This report follows a search among 9 crystals of space group P-4m2. The target is a band gap of 0.23 eV within 0.05 eV, and we calculate each candidate with AM05 in VASP 6.6.1. We relax the crystal structures with r2SCAN before these calculations. Below, we list the mean atomic mass of each candidate, available before the search.

```
candidate,mean atomic mass (u)
Ga3AsP2,58
Sc2Au2GeSn,113
ZnCdTe2,108
In3AsP2,80
Li4Ag2BiSb,72
Al3AsP2,36
ZnCdSe2,84
Al3CuP2Se2,46
Ga2BiSb,118
```

Earlier results for crystals of space group P-4m2 show that those with a higher mean atomic mass mostly have a smaller band gap, and this guides the choice. We start with ZnCdTe2, which gives 0.80 eV. Too high. We therefore turn to Ga2BiSb, whose mean atomic mass is higher at 118 u, and obtain 0.00 eV. The linear estimate through the last two points is a mean atomic mass of 115 u. The nearest candidate still open is Sc2Au2GeSn, with 113 u. The result is 0.20 eV. This crystal meets the criterion, and the search closes.